At which strain along [100] under uniaxial stress does the mean nearest-neighbour distance of Ba2ZrTiO6 (Pmm2) reach 2.1518 Å, within 0.0006 Å? Calculations with PET-OMat-S in UPET answer this. Calculations can be run at -1.6, -0.8, 0, +0.8 and +1.6 % only.

First run at 0 %: 2.1594 Å.
The value so far is too high. Since stretching a crystal usually moves its atoms apart, the next run uses −0.8 %, which gives 2.1558 Å.
By a straight line through the last two runs, the target lies near −1.69 %. At −1.6 %, the nearest available setting, the result is 2.1516 Å.
This meets the target within the tolerance. The search ends after three runs.